The question is which of 14 crystals that contain titanium has a density of 10.58 g/cm³, to within 0.20 g/cm³. We answer it with LDA calculations in VASP, one candidate at a time.

Each candidate's mean atomic mass, known in advance, appears in the table below.

| candidate | structure | mean atomic mass (u) |
|---|---|---|
| NaTiSeS | Pmm2 | 45 |
| Ti2Co5Ir | Amm2 | 73 |
| Ti4ZnSnN2 | P-6m2 | 50 |
| ZrHf4TiSi2O16 | P-4m2 | 49 |
| HfTiOs2As2 | Amm2 | 126 |
| Ti3V2C2N3 | R3m | 31 |
| Hf2TiNbO8 | Cmm2 | 52 |
| BaSrTi2O6 | P4/mmm | 42 |
| BaTi2PbO6 | I4mm | 54 |
| ZrTiNi2Ge2 | P-4m2 | 67 |
| TiVC2 | P4/mmm | 31 |
| HfTiGe2O6 | P4/mmm | 47 |
| Ti2TaMoSi4 | Pmm2 | 61 |
| TiMoSi | I4_1md | 57 |

For crystals that contain titanium, earlier results link a higher mean atomic mass to a higher density in most cases, which directs the search.

1. The search begins with HfTiGe2O6, which yields 6.40 g/cm³.
2. The value falls short of the target, and we choose Ti2Co5Ir, whose mean atomic mass is higher at 73 u. It gives 10.67 g/cm³.

This crystal meets the requirement, and no further candidates need checking.